### The pressure at which KBr (rock salt) reaches the band gap I was after

Using PBE in Elk, I looked for the pressure at which the band gap of KBr (rock salt) equals 4.428 eV to within 0.020 eV. The geometries were relaxed beforehand, using r2SCAN. I could only run the calculations at 0, 1, 2 and 3 GPa, so the answer has to come from those settings.

I started at 3 GPa and got 4.818 eV. At the edge of the available range, the first setting gives a value above the target. The search is thus restricted to one side. Setting 2 GPa is tried next and yields 4.706 eV.

A straight line through the last two runs reaches the target at about −0.5 GPa. The nearest setting available is 0 GPa, and it gives 4.429 eV. This is within the tolerance, so the search is over.

The table below lists every run I have just described, in the order in which I carried them out.

```
pressure (GPa)  band gap (eV)
3                       4.818
2                       4.706
0                       4.429
```